Here 11 crystals of space group I4/mcm are screened for a density of 10.70 g/cm³, with a tolerance of 0.30 g/cm³, by calculating one candidate after the other with PBE in VASP 6.6.1. The mean atomic mass is already known for every candidate and is listed below.

```
candidate  mean atomic mass (u)
Zr2C                      64.82
Be2Pd                     41.48
P                         30.97
RbAs2                     78.44
CsIr2                    172.45
LuHfO2                    96.36
InCdTe2                  120.61
Mo5Si3                    70.50
Na2Nb                     46.30
MoTe2                    117.05
CaZrSe3                   73.64
```

In earlier results for crystals of space group I4/mcm, those with a higher mean atomic mass have mostly had a higher density as well, and this guides the choice here.

The search begins with Be2Pd, for which the density is 5.76 g/cm³. The result is too low, so a crystal whose mean atomic mass is higher comes next. That is LuHfO2 (96.36 u), which gives 10.56 g/cm³. This crystal fits the requirement, so no further candidates need to be checked.